At which pressure does the volume per atom of CsBr (rock salt) come to 39.9 Å³, within 0.3 Å³? Calculations with PBEsol in VASP 6.6.1 answer this. The available settings are limited to 0, 1, 2 and 3 GPa, and no runs are possible between or beyond them.

The search begins at 0 GPa. The result is 46.7 Å³. With the result too high, the choice of the next setting follows from the fact that pressure lowers the volume per atom. Running 2 GPa gives 41.5 Å³. From the last two runs, a linear estimate places the target near 2.6 GPa. The run at 3 GPa, the nearest available setting, gives 39.9 Å³. That result is close enough to 39.9 Å³, and the search stops.